At which biaxial strain in the (001) plane does the density of YSc2N3 (I4/mmm) come to 4.80 g/cm³, within 0.01 g/cm³? Calculations with PET-OMat-S in UPET answer this. Runs are available only at the following settings: -0.8, 0, +0.8 and +1.6 %.

The first run, at 0 %, gives 4.82 g/cm³.

Going to +0.8 % is the natural next step, because the value is too high and stretching a crystal usually lowers its density. The run at +0.8 % gives 4.76 g/cm³. Between 0 % and +0.8 % there is no available setting, and neither of them comes within the tolerance of the target. The target, 4.80 g/cm³, still lies between their two results. The closer of the pair is 0 %, at 4.82 g/cm³, and a straight-line estimate places the target at about +0.27 %.